### Searching among crystals of space group I-4m2 that contain tellurium for a target formation energy

Task: among 14 crystals of space group I-4m2 that contain tellurium, find one with a formation energy of -0.119 eV/atom to within 0.020 eV/atom. Candidates are calculated one after another with PBEsol in SIESTA 5.4.2. Each candidate's mean nearest-neighbour distance is known from previous calculations and listed below.

\begin{tabular}{lr}
\hline
candidate & mean nearest-neighbour distance (Å) \\
\hline
GeBi2Te4 & 3.01 \\
Cd3TeS2 & 2.60 \\
TlAuTe2 & 2.90 \\
SnBi2Te4 & 3.10 \\
In2GeTe4 & 2.93 \\
GeBiSbTe4 & 3.01 \\
CdHg4Te5 & 2.84 \\
NaTlTe2 & 3.19 \\
Zn3TeS2 & 2.41 \\
In4Te2SeS & 2.87 \\
InGeBiTe4 & 2.99 \\
Zn2Cd3TeS4 & 2.46 \\
ScGeBiTe4 & 2.91 \\
TlAgTe2 & 2.98 \\
\hline
\end{tabular}

Earlier results for crystals of space group I-4m2 that contain tellurium show that those with a larger mean nearest-neighbour distance mostly have a higher formation energy, which helps pick the next candidate.

In4Te2SeS goes first and gives -0.382 eV/atom. That falls short. Trying a larger mean nearest-neighbour distance with SnBi2Te4 (3.10 Å) gives -0.110 eV/atom. This is the crystal we were looking for, found after two runs.